# Crystals that contain bromine: search for a prescribed volume per atom

The aim is to identify which of 15 crystals that contain bromine has a volume per atom of 18.821 Å³, within 0.900 Å³. The volume per atom is calculated for one candidate at a time, using PBE in VASP. The table below gives the known mean atomic mass of every candidate.

| candidate | mean atomic mass (u) |
|---|---|
| Na2AuBr2Cl (P3m1) | 73.03 |
| Ta4CBr (P4mm) | 135.95 |
| BaMgBr2F2 (Cm) | 59.91 |
| TlBr (CsCl type) | 142.14 |
| Sr4H4BrCl3 (I4mm) | 45.06 |
| Cs3TlPb4Br12 (Pm) | 119.54 |
| KAgBr2 (P-3m1) | 76.69 |
| K2SnI3Br3 (Fmm2) | 90.81 |
| VBrO2 (P4/mmm) | 40.71 |
| CsRbCaZnBr6 (F-43m) | 80.33 |
| Rb3Na2Br5 (I4/mmm) | 70.19 |
| Rb2PtBr3Cl3 (R3m) | 79.12 |
| Ag3BrCl2 (Immm) | 79.07 |
| ZrBrCl (P4/nmm) | 68.86 |
| Ba3CaBr8 (Pm-3m) | 90.94 |

In earlier results for crystals that contain bromine, those with a higher mean atomic mass have mostly shown a larger volume per atom. The search makes use of this relation when selecting candidates.

1. Rb3Na2Br5 is taken as the first candidate. The calculated volume per atom is 37.691 Å³.
2. Being above the target, this result points to a crystal with a lower mean atomic mass. VBrO2, whose mean atomic mass is 40.71 u, gives 16.995 Å³.
3. A linear estimate from the two most recent results puts the target near a mean atomic mass of 43.31 u. The nearest remaining candidate is Sr4H4BrCl3 (45.06 u), which yields 20.572 Å³.

No candidate remains to be evaluated within the expected interval. The results obtained and the selection rule place the mean atomic mass of the wanted crystal between 40.71 u and 45.06 u, and no untried candidate lies there. The nearest value found was 20.572 Å³, for Sr4H4BrCl3.